## Finding the biaxial strain in the (0001) plane that gives Ba2HN (R-3m) a set mean nearest-neighbour distance

Find, with PBEsol in Quantum ESPRESSO, the biaxial strain in the (0001) plane that gives Ba2HN (R-3m) a mean nearest-neighbour distance of 2.8040 Å within 0.0010 Å. Only the settings -1, -0.5, 0, +0.5 and +1 % are available for runs.

A first run at 0 % yields 2.7983 Å. The current value is too low. As stretching a crystal usually moves its atoms apart, +1 % is the setting to try next. It gives 2.8104 Å. The last two runs, joined by a straight line, point to about +0.47 %. At +0.5 %, the closest available, the result is 2.8043 Å. The target of 2.8040 Å is met within the tolerance, and the search stops here.